Task: find the strain along [100] under uniaxial stress at which the minimum direct gap of Mg3Te2Se (Imm2) reaches 4.094 eV, within 0.020 eV. Each run calculates the minimum direct gap with GLLB-SC in GPAW 26.7.0. Crystal structures come from a prior relaxation with PBEsol. Calculations can be run at -1.5, 0, +1.5 and +3 % and at no other settings.

At 0 %, the first calculation gives 4.211 eV. To find the direction from a result that is too high, a second run is made at −1.5 %, giving 4.093 eV. The result lies within the tolerance of the target, and the search stops after two runs.